The task: find, among 11 crystals that contain scandium, a crystal whose density is 4.13 g/cm³ within 0.20 g/cm³. We run PBEsol in GPAW, one candidate at a time. Listed below is the known mean atomic mass for each of the candidates.

| candidate | structure | mean atomic mass (u) |
|---|---|---|
| ScBO3 | R-3c | 21 |
| LuScAl2O6 | P2_1/c | 37 |
| Li2ScAg2 | C2/m | 55 |
| K2NaScF6 | Fm-3m | 26 |
| ScTaO4 | P2_1 | 48 |
| LuScTi2O7 | C2 | 39 |
| ScRuBi2O6 | R3 | 66 |
| ScVSi2 | Pmc2_1 | 38 |
| YScV2Si4S4 | I4mm | 40 |
| LaLu4Sc3S12 | Pm | 68 |
| Sc2O3 | R-3 | 28 |

In earlier results for crystals that contain scandium, the density was mostly higher where the mean atomic mass was higher. This tells us which candidate to try next.

We start with Li2ScAg2: 5.46 g/cm³.

That is too high, so the next pick has a lower mean atomic mass: YScV2Si4S4, at 40 u. It gives 4.22 g/cm³.

The search stops with this crystal, since it is the one we were looking for.